# Which of the crystals of space group P-4m2 reaches the wanted shear modulus?

We search 8 crystals of space group P-4m2 for one with a shear modulus of 176 GPa, within 4 GPa, and calculate the shear modulus with PBEsol in VASP for one candidate at a time.

The following table collects the mean nearest-neighbour distance of the candidates from earlier calculations.

| candidate | mean nearest-neighbour distance (Å) |
|---|---|
| GaAlN2 | 1.91 |
| LiAgSnN2 | 2.16 |
| GaBN2 | 1.70 |
| MgHgTe2 | 2.80 |
| MgHgSe2 | 2.59 |
| MgHgS2 | 2.47 |
| ZrTiCo2Sb2 | 2.56 |
| GeSn2Pb | 2.74 |

Among crystals of space group P-4m2, a larger mean nearest-neighbour distance mostly goes with a lower shear modulus, according to earlier results. The search uses this to pick candidates.

The search begins with LiAgSnN2. Its shear modulus is 41 GPa. The last value lies below the target, so the next candidate needs a smaller mean nearest-neighbour distance. We choose GaBN2 (1.70 Å), which gives 179 GPa. The result identifies this crystal as the one sought, which completes the search.